### Ge2Sb2Se5 (P-3m1): finding the strain along [1-100] under uniaxial stress that gives the wanted volume per atom

For Ge2Sb2Se5 (P-3m1), which strain along [1-100] under uniaxial stress gives a volume per atom of 25.23 Å³? A result within 0.01 Å³ counts. We find out with rev-vdW-DF2 in VASP 6.6.1. Keep the available settings in mind. They are -1, -0.5, 0, +0.5 and +1 %, and nothing in between.

The first run, at 0 %, gives 25.28 Å³. The last value was too high. Since stretching a crystal usually gives it more volume, the right move is toward -1 %. The result there is 25.20 Å³. The linear estimate from the last two runs is about -0.62 %. The nearest setting is -0.5 %. There we get 25.24 Å³. That falls within the tolerance. We are done after three runs.